### Identifying a candidate with the required longitudinal speed of sound among crystals that contain aluminium

The aim is to find which of 12 crystals that contain aluminium has a longitudinal speed of sound of 4.9 km/s, to within 0.2 km/s. The longitudinal speed of sound is calculated for one candidate at a time with PET-OMAD-S in UPET.

Each candidate's mean atomic mass is known beforehand and is given in the table below.

```
candidate           mean atomic mass (u)
Y2ScAlN4 (R3m)                        38
Y2Sc3AlN6 (Cm)                        35
Al2NiCu (Heusler)                     44
Al2Pd3 (I4/mmm)                       75
ScZnAlPd (F-43m)                      61
Al2GaIn2SbAs4 (Cm)                    77
Al4GaInAs2P4 (C2)                     47
Al4CoOs3 (Im-3m)                      92
ScAl2N3 (I-4m2)                       23
Al5SbAs4 (Imm2)                       56
GaAlSb2 (P-4m2)                       85
Nb6AlAs (Pm-3)                        82
```

For crystals that contain aluminium, previous results indicate that the longitudinal speed of sound is mostly lower where the mean atomic mass is higher, and the search makes use of this.

The first candidate is Al5SbAs4, whose longitudinal speed of sound comes out at 5.3 km/s. With the value above the target, a candidate with a higher mean atomic mass is needed, and ScZnAlPd (61 u) gives 5.0 km/s. The result is within tolerance of the target, which identifies this as the crystal sought.